Locating the share of La replaced by Lu at which LaS (rock salt) attains a given density

A series of PBE calculations in CP2K was undertaken to establish the share of La replaced by Lu at which the density of LaS (rock salt) lies within 0.20 g/cm³ of 8.98 g/cm³. It should be noted that results can be obtained only at 0, 25, 50, 75 and 100 %.

The initial run was made at 75 % and produced 7.76 g/cm³. As the value is too low and the direction of the dependence is not yet known, a second run followed at 25 %, with the result 6.16 g/cm³. The last step went in the wrong direction, so the next run was made on the other side, at 100 %. It gave 8.84 g/cm³. This lies within the tolerance of the target, and the search is concluded after three runs.